**The pressure at which InCu (R-3m) attains a given volume per atom**

The task is to find the pressure that brings the volume per atom of InCu (R-3m) to 15.45 Å³, within 0.20 Å³, with PBE calculations in GPAW. Runs could be performed at 0, 5, 10, 15 and 20 GPa and at no other settings.

At 5 GPa, the first run yields 17.31 Å³. The value so far is too high. Since pressure lowers the volume per atom, the next setting is 10 GPa, which gives 16.51 Å³. Drawn through the last two runs, a straight line meets the target at about 16.6 GPa. The next run is at 15 GPa, the nearest setting, and gives 15.88 Å³. A straight line through the last two runs reaches the target at about 18.4 GPa. The nearest available setting, 20 GPa, gives 15.35 Å³. This is close enough to the target, and four runs suffice.

The table below summarizes every run, arranged in the sequence in which it was performed.

\begin{tabular}{lr}
\hline
pressure (GPa) & volume per atom (Å³) \\
\hline
5 & 17.31 \\
10 & 16.51 \\
15 & 15.88 \\
20 & 15.35 \\
\hline
\end{tabular}